Calculations with LDA in FLEUR are used to find, among 9 films with (001) faces, one whose net spin moment per atom equals 3.0 μB within 0.1 μB. One candidate is calculated at a time. Prior to these calculations, all structures had been relaxed using PBEsol. For reference, the densities of states near the Fermi level of the candidates, taken from earlier calculations, are as follows.

```
candidate      crystal structure                     film  DOS within 0.2 eV of the Fermi level (states/eV per atom)
Fe3NiPt(001)                   –  13 Å, Pt at the surface                                                       1.16
SmS(001)               rock salt                    5.7 Å                                                       4.92
Co5Ni(001)                  P2/m                   12.0 Å                                                       1.17
Fe3CoNi(001)                   –  13 Å, Co at the surface                                                       1.33
FeB(001)                    Cmcm                    8.9 Å                                                       0.84
Fe3Ni2(001)                 Immm                   13.1 Å                                                       1.15
Fe3Co2(001)               I4/mmm                   14.1 Å                                                       1.05
FeCo2(001)                I4/mmm                   15.9 Å                                                       1.39
FeCoSnO3(001)                  –  13 Å, Sn at the surface                                                       0.64
```

The choice of candidate is guided by earlier results for films with (001) faces: where the density of states near the Fermi level is higher, the net spin moment per atom is mostly larger as well. For Fe3Ni2(001), the first crystal calculated, the net spin moment per atom is 1.7 μB. Since the result is below target, SmS(001) is chosen for its higher density of states near the Fermi level of 4.92 states/eV per atom. It gives 3.0 μB. As the result falls within the tolerance, this crystal is the one the search was for.